**Finding a crystal with a chosen minimum optical phonon frequency among crystals of the NiAs type**

This entry searches 9 crystals of the NiAs type for a minimum optical phonon frequency of 187.04 cm⁻¹. A deviation of 5.00 cm⁻¹ is accepted. Each candidate is calculated in turn with LDA in SIESTA. Each candidate has a volume per atom from earlier calculations. These values are collected in the table.

```
candidate  volume per atom (Å³)
PtSb                      20.46
PdS                       15.38
MgS                       17.25
TiAs                      16.92
NbN                       10.34
PtGe                      16.79
SiC                        8.27
TaN                       10.23
PtSn                      19.81
```

Among crystals of the NiAs type, a larger volume per atom mostly goes with a lower minimum optical phonon frequency. This rule comes from earlier results. It is used to pick the next candidate.

The search starts with TaN. The result is 126.12 cm⁻¹. The target is higher. Hence SiC is tried, whose volume per atom is smaller at 8.27 Å³. Its value is 183.60 cm⁻¹. This crystal meets the target of 187.04 cm⁻¹. The search ends here.